The target is a volume per atom of 10.685 Å³ for AlGa3O6 (Cm), to within 0.010 Å³. Runs with PBE in VASP at different values of the strain along [010] under uniaxial stress are used to locate it. The calculations are restricted to the following settings: -3.6, -2.4, -1.2 and 0 %.

The first run, at 0 %, gives 10.715 Å³. With the value too high, the choice of the next setting follows from the fact that stretching a crystal usually gives it more volume. Accordingly, -1.2 % is tried next, and it yields 10.657 Å³. Between -1.2 % and 0 % the result passes the target of 10.685 Å³, but neither of these neighbouring settings lands within the tolerance. The best available result is 10.657 Å³, from -1.2 %. Linear interpolation places the target at roughly -0.6 %.